I am looking for a crystal among 13 films with (101) faces whose work function is 4.55 eV, give or take 0.04 eV. Each candidate is calculated separately with PBEsol in GPAW.

For each candidate, the mean nearest-neighbour distance is known from earlier calculations:

| candidate | crystal structure | film | mean nearest-neighbour distance (Å) |
|---|---|---|---|
| CsFe2As2(101) | I4/mmm | 7.2 Å | 2.55 |
| BaCo2As2(101) | I4/mmm | 11.1 Å | 2.45 |
| SrCo2P2(101) | I4/mmm | 10.6 Å | 2.34 |
| Hf2Ge(101) | I4/mcm | 6.2 Å | 2.73 |
| Al4CuRu(101) | P4/mmm | 10.0 Å | 2.47 |
| BaCu2SbAs(101) | – | 8 Å, Sb at the surface | 2.61 |
| LaCo2P2(101) | I4/mmm | 3.5 Å | 2.29 |
| Al2Cu(101) | I4/mcm | 11.3 Å | 2.50 |
| LaRu2P2(101) | I4/mmm | 3.8 Å | 2.42 |
| MnSn2(101) | I4/mcm | 8.2 Å | 2.65 |
| PtGe4(101) | P4/nbm | 7.6 Å | 2.52 |
| Ba2Mg(101) | I4/mcm | 11.2 Å | 3.55 |
| Co2B(101) | I4/mcm | 7.9 Å | 2.05 |

Earlier results for films with (101) faces show that those with a larger mean nearest-neighbour distance mostly have a smaller work function. This relation guides the choice among the candidates.

The first calculation, for PtGe4(101), gives a work function of 4.40 eV. Since the result is below the target, I picked a crystal with a smaller mean nearest-neighbour distance: BaCo2As2(101), at 2.45 Å. It gives 4.08 eV. The result for BaCo2As2(101) moved away from the target, against the rule of thumb, so mean nearest-neighbour distance is not the only factor. I continue the search. Since the result is below the target, I picked a crystal with a smaller mean nearest-neighbour distance: LaCo2P2(101), at 2.29 Å. It gives 4.53 eV. This is the crystal I was looking for, so the search ends here.